The task is to find the pressure at which Ge2Sn2Se3S (Pm) has a band gap of 0.702 eV, to within 0.020 eV. The answer is sought through r2SCAN+rVV10 calculations in VASP. Only the settings 0, 1.5, 3 and 4.5 GPa may be used for the runs.

A first run at 1.5 GPa gives 0.551 eV. The value falls short of the target. As one run does not reveal the direction, 3 GPa is tried next, giving 0.428 eV.

Linear estimation from the last two runs suggests -0.3 GPa. Taking the nearest available setting, 0 GPa, one obtains 0.712 eV. This falls within the tolerance of the target, so the search ends.